The task was to find the share of Ag replaced by Au at which the mean nearest-neighbour distance of MgAg (CsCl type) reached 2.819 Å, within 0.001 Å. This was determined with PBEsol calculations in VASP 6.6.1. Runs were restricted to 0, 25, 50, 75 and 100 %.

The search started at 0 %, which gave 2.843 Å. Since the first run was already at the limit of the range and gave too high a value, the remaining settings all lay in one direction. 25 % was selected next. Result: 2.834 Å. By linear estimate from the two latest runs, the target lay near 67 %. The next run used 75 % and gave 2.822 Å. The last step went the right way but not far enough, so the next run was at 100 %. It gave 2.820 Å. The tolerance was met, and the search ended here.